**Finding the biaxial strain in the (010) plane that gives Si2GeSnO8 (Imm2) the wanted density**

The question is at which biaxial strain in the (010) plane the density of Si2GeSnO8 (Imm2) reaches 5.655 g/cm³, within 0.020 g/cm³. We answer it with PBEsol calculations in the unnamed plane-wave code. We can only run the calculation at a fixed set of settings, namely -2, -1, 0, +1 and +2 %.

Our first setting is +2 %, and it gives 5.390 g/cm³. The value so far is too low. We know that stretching a crystal usually lowers its density, so the next setting should lie on the side that corrects this. That points to 0 %, which gives 5.573 g/cm³. A straight line through the last two results hits the target at roughly -0.9 %. The nearest setting to that is -1 %, which gives 5.666 g/cm³. That meets the target of 5.655 g/cm³ within the tolerance. The search took three runs in total.

To keep track, the table below lists every run so far in the order it was carried out.

```
strain (%)  density (g/cm³)
2                     5.390
0                     5.573
-1                    5.666
```